**Looking through crystals that contain sulfur to match a required effective hole mass**

This search looked for a crystal among 14 crystals that contain sulfur with an effective hole mass of 0.808 mₑ, within 0.060 mₑ. The effective hole mass was computed one candidate at a time, with r2SCAN+D4 in VASP 6.6.1.

The following table gives the minimum direct gap of the candidates, which had been calculated earlier.

<table>
<tr><th>candidate</th><th>minimum direct gap (eV)</th></tr>
<tr><td>Cd3Bi2S2Cl8 (C2/m)</td><td>3.12</td></tr>
<tr><td>Al4Se3S (P3m1)</td><td>2.73</td></tr>
<tr><td>Ga2SeS (R3m)</td><td>1.77</td></tr>
<tr><td>Mg3Bi2S2Cl8 (C2/m)</td><td>2.36</td></tr>
<tr><td>CdHgS2 (P-4m2)</td><td>0.63</td></tr>
<tr><td>Hg3Bi2S2Cl8 (C2/m)</td><td>3.46</td></tr>
<tr><td>In2SeS (P-6m2)</td><td>1.01</td></tr>
<tr><td>Al4TeSeS2 (P3m1)</td><td>1.83</td></tr>
<tr><td>In4TeSeS2 (P3m1)</td><td>0.66</td></tr>
<tr><td>Zn4CdSe2S3 (R3m)</td><td>1.82</td></tr>
<tr><td>ZnHgS2 (P-4m2)</td><td>0.94</td></tr>
<tr><td>Ga4TeSeS2 (P3m1)</td><td>0.87</td></tr>
<tr><td>BiSCl (Pnma)</td><td>2.28</td></tr>
<tr><td>GaInS2 (P6_3mc)</td><td>1.49</td></tr>
</table>

For crystals that contain sulfur, earlier results had shown that a larger minimum direct gap mostly went with a larger effective hole mass. The next candidate was chosen with this in mind.

1. First, Zn4CdSe2S3 was calculated, giving an effective hole mass of 0.409 mₑ.
2. Because the result was too low, the search turned to a larger minimum direct gap. Mg3Bi2S2Cl8, with a minimum direct gap of 2.36 eV, gave 2.541 mₑ.
3. A straight line through the last two results put the target at a minimum direct gap of about 1.92 eV. Of the remaining candidates, Al4TeSeS2 came closest, with 1.83 eV, and it gave 0.312 mₑ.
4. Since the result was below the target, I moved to a larger minimum direct gap and took BiSCl (2.28 eV). This gave 0.818 mₑ.

This matched the target of 0.808 mₑ, and the search was stopped.